The aim here is to find the share of In replaced by Al at which In2AsP (Pmn2_1) has a lattice parameter b of 8.3157 Å, within 0.0300 Å, using PBEsol calculations in VASP. The permitted settings are fixed at 0, 25, 50, 75 and 100 %, and no other values can be requested.

A first calculation at 0 % returns 8.4741 Å.

The first run used a setting at the end of the available range, and its result was too high. Only settings on one side therefore remain, and the next to try is 50 %, which gives 8.1690 Å.

A linear estimate from the last two results puts the target at roughly 26 %, so the next run is at 25 %. It gives 8.3314 Å.

This meets the target of 8.3157 Å within the tolerance, which concludes the search.